Sought is the share of S replaced by Te at which SnS (Pnma) has a density of 5.198 g/cm³, within 0.050 g/cm³. Calculations with r2SCAN+rVV10 in VASP are used. Runs are restricted to 0, 12.5, 62.5, 75 and 100 %, and no other settings can be used.

At 100 %, a value of 6.306 g/cm³ is obtained. A result above the target was obtained at the very first setting, which lay at one end of the range. Only one direction was therefore left open, and 62.5 % was run next, giving 5.846 g/cm³.

From a straight line through the last two results, the target is expected at about 10 %. The run at 12.5 %, the nearest possible, gives 5.208 g/cm³. The target of 5.198 g/cm³ is thus met within the tolerance, and the search is concluded after three runs.